## Pressure as a control parameter for the elastic constant C11 of BeSe (zinc blende)

This section determines which pressure brings the elastic constant C11 of BeSe (zinc blende) to 156.68 GPa within 3.00 GPa, using PET-OMAD-S in UPET. Calculations are available only at 0, 4, 8 and 12 GPa.

The initial run is made at 12 GPa and gives 174.77 GPa. A value that is too high at the extreme setting of the range leaves only one direction open. The search continued with 8 GPa and obtained 158.14 GPa. This lies within the tolerance, and the search ends after two runs.